### Finding the strain along [110] under uniaxial stress that gives Ca3SbN (Pm-3m) the wanted transverse strain

Question: at which strain along [110] under uniaxial stress does Ca3SbN (Pm-3m) reach a transverse strain of 0.32 %, to within 0.03 %? The answer comes from PET-OMat-S calculations run in UPET. We only have calculations at -2, -1, +1 and +2 %, so those are the settings to choose from.

The search begins at −1 %, with a result of 0.16 %.

The value so far is too low. Since a crystal that is stretched in one direction usually shrinks across it, the next setting to try is −2 %, which gives 0.33 %.

This lands within the tolerance around the target of 0.32 %, so no further runs are needed.